For Pt6Si2Ge (P-6), which strain along [0001] under uniaxial stress gives a mean nearest-neighbour distance of 2.4532 Å, within 0.0010 Å? Each run is a PET-OMat-S calculation in UPET 0.3.1. The set of possible settings is fixed. It consists of -2, -1, 0, +1 and +2 %.

First run: -2 %, giving 2.4805 Å. A value that is too high at an end setting leaves one direction open. The search takes that direction. -1 % gives 2.4726 Å. Draw a straight line through the last two results. It meets the target at roughly +1.5 %. Next run: +1 %, giving 2.4562 Å. The step was in the right direction. It was too small. At +2 % the value is 2.4512 Å. The search ends without a match. The target 2.4532 Å falls between the results for +1 % and +2 %, two neighbouring settings. Neither lies within the tolerance. +2 % comes closest, at 2.4512 Å. Linear interpolation puts the target near +1.6 %.

The runs described so far are listed below in order.

| strain (%) | mean nearest-neighbour distance (Å) |
|---|---|
| -2 | 2.4805 |
| -1 | 2.4726 |
| 1 | 2.4562 |
| 2 | 2.4512 |